Calculations with PBE in GPAW 26.7.0 determine the pressure at which the band gap of Cd3Br4F2 (I4/mmm) comes to 1.98 eV, within 0.02 eV. Calculations are available only at 0, 1.5, 3 and 4.5 GPa.

First run: 0 GPa, with 1.72 eV.

With the first run at an extreme setting giving too low a value, the search can continue on one side only. It continues with 3 GPa, which gives 1.99 eV.

The result is within the tolerance, so the search stops here, after two runs.

Interpolated between runs, 1.98 eV corresponds to about 2.89 GPa.